Zr (hcp): setting the Fermi velocity by pressure

Goal: find the pressure at which the Fermi velocity of Zr (hcp) reaches 3.48 ×10⁵ m/s, within 0.01 ×10⁵ m/s. Calculations with PBEsol in the unnamed code are used to answer this. We can run at 0, 2, 4 and 6 GPa, with nothing in between.

At 0 GPa, the first calculation returns 3.34 ×10⁵ m/s. With the starting run at the edge of the range and its value too low, all remaining candidates lie on one side. Result for 2 GPa: 3.41 ×10⁵ m/s. Fitting a straight line to the last pair of runs points to about 4.0 GPa. At 4 GPa, the nearest setting on offer, the result is 3.48 ×10⁵ m/s. That is within tolerance, so the search stops here.